We look for the biaxial strain in the (0001) plane that gives CrMoS4 (P-6m2) a mean nearest-neighbour distance of 2.338 Å, within 0.001 Å, using LDA calculations in SIESTA 5.4.2. For this exercise, the available settings are limited to -1.2, 0, +1.2 and +2.4 %.

A first calculation at 0 % yields 2.329 Å. So far the result is too low, and it is known that stretching a crystal usually moves its atoms apart. The search therefore continues with +1.2 % and obtains 2.337 Å. That is close enough to 2.338 Å to lie within the tolerance, so the search stops after two runs.